The task is to identify which of 14 crystals that contain tantalum has a density of states near the Fermi level of 0.24 states/eV per atom within 0.02 states/eV per atom. Candidates are calculated one after another with revPBE, using FLEUR MaX-R8.1. Prior to these calculations, all structures had been relaxed with PBE.

The mean atomic mass of each candidate is already known and is listed in the following table.

\begin{tabular}{lrr}
\hline
candidate & structure & mean atomic mass (u) \\
\hline
TiTaSi2 & Cmmm & 71.25 \\
TaAl & Cmmm & 103.97 \\
TaW & P2/m & 182.39 \\
Ba2TaFeO6 & P4/mmm & 60.74 \\
TaCoRhIr & Pmmm & 133.75 \\
TaNb2 & Fmmm & 122.25 \\
TaSi & Cmmm & 104.52 \\
TaCoIrRu & Pmmm & 133.29 \\
TaV4CN4 & P3m1 & 45.28 \\
TiTaSi2 & Pmmm & 71.25 \\
TaCr4CN4 & P3m1 & 45.70 \\
TaN & NiAs type & 97.48 \\
TaNb2C3 & P-3m1 & 67.13 \\
TaSnPbC & P3m1 & 129.72 \\
\hline
\end{tabular}

In earlier results for crystals that contain tantalum, the mean atomic mass and the density of states near the Fermi level mostly increase together. This relation, limited to crystals that contain tantalum, served as a guide in the search.

The search is started with TaW, which gives 0.77 states/eV per atom.

As the value exceeds the target, a candidate with a lower mean atomic mass is chosen, namely TaSi (104.52 u), which yields 0.41 states/eV per atom.

A linear estimate from the two most recent results points to a mean atomic mass of about 67.75 u. The nearest remaining candidate is TaNb2C3, with 67.13 u, for which 0.34 states/eV per atom is obtained.

With the result above the target, Ba2TaFeO6 is selected next for its lower mean atomic mass of 60.74 u. This yields 0.23 states/eV per atom.

As this value lies within the tolerance of the target, the search among the crystals was concluded with this candidate.